Calculations with r2SCAN in VASP 6.6.1 are used to find a biaxial strain in the (001) plane for Zr3HfO8 (P1). At that setting, the band gap should equal 4.26 eV within 0.01 eV. Runs are possible at -0.75, 0, +0.75 and +1.5 %, and at no other setting.

The first setting is -0.75 %. It gives 4.46 eV. The value from the first run is too high. That run used the outermost setting, so nothing lies further in that direction. We therefore turn to +0.75 %, and obtain 4.34 eV. A straight line through the two latest results suggests about +1.75 %. Since +1.5 % is the nearest setting, we run there. It gives 4.26 eV. That value falls within the tolerance, and the search stops here.